We ask at which biaxial strain in the (0001) plane the mean nearest-neighbour distance of AlInO3 (R3m) reaches 1.923 Å, within 0.001 Å, and answer this with calculations using PBEsol in ABINIT 10.8.3. We restrict the runs to -2.4, -1.2, 0, +1.2 and +2.4 %, and no intermediate settings are computed.

We begin at 0 % and obtain 1.938 Å. The search now has a value that is too high. Because stretching a crystal usually moves its atoms apart, it turns to -1.2 %, and this run produces 1.931 Å. The two most recent runs define a straight line that meets the target at about -2.6 %. The run at -2.4 %, the nearest available setting, gives 1.923 Å. This is within the tolerance of the target value, so the search ends.